The task is to find, among 14 crystals of three elements, a crystal whose formation energy is −1.884 eV/atom within 0.100 eV/atom. Calculations with PBE in CP2K treat one candidate after another. Previous calculations supply the following values of mean nearest-neighbour distance:

```
candidate     structure  mean nearest-neighbour distance (Å)
GaAlSb2            Ima2                                 2.70
Lu2AlAs3          P-6m2                                 2.80
ZrHf3S8           P-42m                                 2.53
YNbO4              P2/c                                 1.98
TiSiGe             Fdd2                                 2.60
CdPtS2           P4/mmm                                 2.63
Al3Sb2P              Cm                                 2.52
WPbO4          I4_1/amd                                 1.92
GaAlP2            P-4m2                                 2.38
TiTaMo             Imma                                 2.74
YPdBi      half-Heusler                                 2.93
La3LuO6              Cm                                 2.32
HfTi3N4           Pm-3m                                 2.17
NiPd3Ge4             Pm                                 2.48
```

Previous work on crystals of three elements shows that their mean nearest-neighbour distances and formation energies mostly increase together, which guides the selection. The first candidate is YPdBi, with a formation energy of −0.951 eV/atom. Since the value exceeds the target, GaAlSb2 follows, with a smaller mean nearest-neighbour distance of 2.70 Å. It yields −0.184 eV/atom. For GaAlSb2 the value went the wrong way, although the rule of thumb suggested otherwise. The mean nearest-neighbour distance alone does not decide the outcome. Since the value exceeds the target, HfTi3N4 follows, with a smaller mean nearest-neighbour distance of 2.17 Å. It yields −1.817 eV/atom. This crystal is therefore the one sought, and the search ends after three runs.